An effective electron mass of 0.44 mₑ, to within 0.01 mₑ, is wanted from among 8 crystals that contain oxygen. The effective electron mass is worked out in CP2K with revPBE+D3(BJ), one crystal at a time.

Earlier calculations give the band gap of each candidate, as listed below.

| candidate | structure | band gap (eV) |
|---|---|---|
| KAlGeO4 | P6_3 | 3.93 |
| Zn3CdO4 | Pm | 0.41 |
| CaPbO2 | Pmma | 1.02 |
| AlInO3 | R32 | 2.40 |
| CaSeO4 | F-43m | 2.78 |
| RbKO | P4/nmm | 1.54 |
| RbNaI2O8 | R-3m | 1.80 |
| Si2SnO6 | C2 | 3.41 |

For crystals that contain oxygen, earlier results link a larger band gap with a larger effective electron mass in most cases. That trend steers the choice of candidate.

Starting with RbNaI2O8, the result is 0.65 mₑ. Too high. The next candidate should have a smaller band gap, so CaPbO2 (1.02 eV) is tried. It gives 0.21 mₑ. A straight line through the last two results puts the target at a band gap of about 1.43 eV. Of those left, RbKO comes nearest (1.54 eV) and gives 0.40 mₑ. The search has come to an end with no match for 0.44 mₑ. Judging by the results and the rule behind the search, the band gap ought to be between 1.54 eV and 1.80 eV. None of the untried candidates sits in that band. Of those tried, RbKO was nearest, with 0.40 mₑ.